A substitution energy of 0.684 eV, within 0.100 eV, is sought among 13 germanium-doped crystals, calculating the candidates one by one with r2SCAN in the unnamed code.

The table below lists the distance to the site's neighbours of every candidate, taken from earlier calculations.

| candidate | crystal structure | defect | mean distance to neighbours (Å) |
|---|---|---|---|
| LaRhSi | P2_13 | Ge-doped, cell of 24 atoms | 2.4060 |
| Si | Ia-3 | Ge-doped, cell of 64 atoms | 2.4178 |
| AlGaW2B2 | Amm2 | Ge-doped, cell of 30 atoms | 2.3529 |
| ZnGa2O4 | spinel | Ge-doped, cell of 28 atoms | 2.0965 |
| Ca2In2O5 | Ima2 | Ge-doped, cell of 36 atoms | 1.7937 |
| LiRh2Si2 | P4/mbm | Ge-doped, cell of 30 atoms | 2.6249 |
| LiTaO3 | R3c | Ge-doped, cell of 40 atoms | 2.2750 |
| CoNi3MoSi7 | R3m | Ge-doped, cell of 36 atoms | 2.3832 |
| SrGa2Au2 | Cmme | Ge-doped, cell of 30 atoms | 2.6264 |
| Zn2PN3 | Cmc2_1 | Ge-doped, cell of 36 atoms | 1.8372 |
| In2SnTe | I-42d | Ge-doped, cell of 32 atoms | 2.6550 |
| Cd2SnO4 | Pbam | Ge-doped, cell of 28 atoms | 1.9491 |
| AlGa7As8 | Pm | Ge-doped, cell of 32 atoms | 2.4209 |

In germanium-doped crystals, as earlier results show, the substitution energy mostly falls as the distance to the site's neighbours rises, being lower where the distance to the site's neighbours is larger, and the choice follows this.

The first candidate is Ge-doped Zn2PN3, with a substitution energy of 3.167 eV. Since the result is too high, Ge-doped ZnGa2O4 is taken next, with its larger distance to the site's neighbours of 2.0965 Å. It gives 3.074 eV. Since the result lies above the target, the next candidate should have a larger distance to the site's neighbours. The choice is Ge-doped AlGaW2B2 (2.3529 Å), giving 1.362 eV. The last two results, joined by a straight line, point to a distance to the site's neighbours of about 2.4544 Å. Of the remaining crystals, Ge-doped AlGa7As8, with 2.4209 Å, is closest and gives 1.465 eV. For Ge-doped AlGa7As8, the result departs from the target despite the rule of thumb. The distance to the site's neighbours is evidently not the only factor, and the search proceeds. Since the result lies above the target, the next candidate should have a larger distance to the site's neighbours. The choice is Ge-doped LiRh2Si2 (2.6249 Å), giving 0.709 eV. This crystal is therefore the one sought, found after five runs.